Here we search for the pressure that gives SiO2 (P3_121) a lattice parameter a of 4.6989 Å, with a tolerance of 0.0300 Å, by running PBE calculations in Quantum ESPRESSO 7.5. Runs are available at 0, 3, 6 and 12 GPa and at no other settings.

A first calculation at 0 GPa yields 5.0215 Å. Our current value is too high. Because pressure usually shortens the lattice parameters, the next run uses 3 GPa, and the result is 4.8817 Å.

A straight line through the last two runs reaches the target at about 6.9 GPa. The nearest available setting is 6 GPa, which gives 4.7792 Å. That was a step the right way but too small. Going on to 12 GPa gives 4.6212 Å. The search ends without a match. The settings 6 GPa and 12 GPa sit next to each other, and the target of 4.6989 Å falls between their results, yet both miss the tolerance. Of the two, 12 GPa comes closest with 4.6212 Å. If we draw a straight line between the two results, it meets the target at roughly 9.0 GPa.